# Determination of the biaxial strain in the (001) plane at which WMo3O12 (Pm) attains a specified minimum direct gap

The question considered is which biaxial strain in the (001) plane brings the minimum direct gap of WMo3O12 (Pm) to 1.963 eV, with a tolerance of 0.030 eV. It is answered by rVV10 calculations in VASP 6.6.1. Results exist for the settings -2.4, -1.2, 0, +1.2 and +2.4 % only. Intermediate settings were not computed.

The first run, at 0 %, gives 2.321 eV.
The value is higher than required. A second run, at −2.4 %, is needed to see which way it changes, and it gives 1.965 eV.
The search therefore ends, having required two runs in total.